### A search through crystals that contain oxygen for a specific density

We have 14 crystals that contain oxygen and want the one whose density is 6.466 g/cm³, give or take 0.200 g/cm³. Each candidate is calculated separately with SevenNet-l3i5 in SevenNet 0.13.0.

The table below gives the known mean atomic mass of each candidate.

| candidate | structure | mean atomic mass (u) |
|---|---|---|
| Lu2O3 | P-3m1 | 80 |
| HfTeO4 | Cmmm | 62 |
| ZrSiO4 | I4_1/a | 31 |
| Mg2C2S3O3 | C2 | 22 |
| ScAgSO | I-4m2 | 50 |
| Ba4ZrHfPb2O12 | I4/mmm | 71 |
| Ba2HfReO6 | P4/mmm | 74 |
| Sr3FeWO7 | I4mm | 51 |
| Ba2ZrTiO6 | Pmm2 | 51 |
| Hf2InCuO6 | P4/mmm | 63 |
| CrMoTeO9 | Amm2 | 35 |
| Hf3NbO8 | I-42m | 63 |
| AlAuO2 | R-3m | 64 |
| SrLaSn2O6 | R32 | 56 |

Earlier results for crystals that contain oxygen show that those with a higher mean atomic mass mostly have a higher density. That is a useful guide when choosing the next candidate.

The calculation for ZrSiO4, the first candidate, gives 4.995 g/cm³.

That is too low, so the next candidate should have a higher mean atomic mass: CrMoTeO9, with 35 u. It gives 4.200 g/cm³.

So CrMoTeO9 didn't follow the trend. Its result is further off, and the mean atomic mass is evidently not all that counts. To bring the value up, the next candidate needs a higher mean atomic mass. That is Sr3FeWO7, with 51 u, which gives 5.965 g/cm³.

The linear estimate through the last two runs is a mean atomic mass near 56 u. The best match left is SrLaSn2O6, with 56 u, giving 6.404 g/cm³.

So this crystal is the one, found after four runs.